## CdPbSeS (R3m): adjusting biaxial strain in the (10-10) plane to obtain a required volume per atom

At which biaxial strain in the (10-10) plane does the volume per atom of CdPbSeS (R3m) reach 23.69 Å³, within 0.05 Å³? This is determined here through PET-OMAD-S calculations in UPET 0.3.1. The admissible settings are limited to -2, -1, 0, +1 and +2 %.

The run at 0 % returns 23.85 Å³. At this stage the result is too high. It is known that stretching a crystal usually gives it more volume. The search therefore moves to −1 %, where the value is 23.61 Å³. Although the target of 23.69 Å³ lies between the results for the neighbouring settings −1 % and 0 %, neither is within the tolerance. The closest result belongs to −1 %, namely 23.61 Å³. By linear interpolation, the target would be reached at approximately −0.7 %.